### Finding the biaxial strain in the (100) plane that gives Fe2CoNi2Pt5 (P4mm) a target mean nearest-neighbour distance

The goal is the biaxial strain in the (100) plane that brings the mean nearest-neighbour distance of Fe2CoNi2Pt5 (P4mm) to 2.6639 Å, within 0.0020 Å. We calculate with PBE in VASP. Runs exist only at the following settings: -1, -0.5, 0, +0.5 and +1 %.

A first run at 0 % returns 2.6612 Å.

Because the value is too low and stretching a crystal usually moves its atoms apart, the search chooses +0.5 % next. That run returns 2.6688 Å.

No setting meets the target. The results at 0 % and +0.5 %, two neighbouring settings, bracket 2.6639 Å, but neither lies within the tolerance. The closest is 0 %, with 2.6612 Å, and a straight line between the two results reaches the target at about +0.18 %.